Finding the share of Sb replaced by Bi at which the lattice parameter b of Sb2S3 (single layer) is 10.646 Å, within 0.030 Å, took several PBE calculations in the unnamed code, which I describe below. I should add that I can only run the calculations at 0, 25, 50, 75 and 100 % and at nothing in between.

I started at 100 % and got 10.415 Å. Because the run at the end of the range already gave too low a value, the remaining candidates all lay on one side of it. Of those, 75 % was next, and it gave 10.651 Å. Since this lies within the tolerance, the search was complete after two runs. An interpolation between the runs puts exactly 10.646 Å at around 75.5 %.